### Adjusting share of Pb replaced by Sn to set the band gap of CsPbBr3 (cubic perovskite)

Calculations with HSE06 in the unnamed plane-wave code were used to find the share of Pb replaced by Sn that brings the band gap of CsPbBr3 (cubic perovskite) to 0.6 eV within 0.1 eV. Prior to these calculations, the crystal structures were relaxed with PBEsol. The computed settings are restricted to 0, 33.3, 66.7 and 100 %.

The search starts at 33.3 %, with a result of 1.6 eV.

The value is too high. To determine the direction of change, a second run at 100 % was made, which gives 0.7 eV. This is within the tolerance, and the search ends after two runs.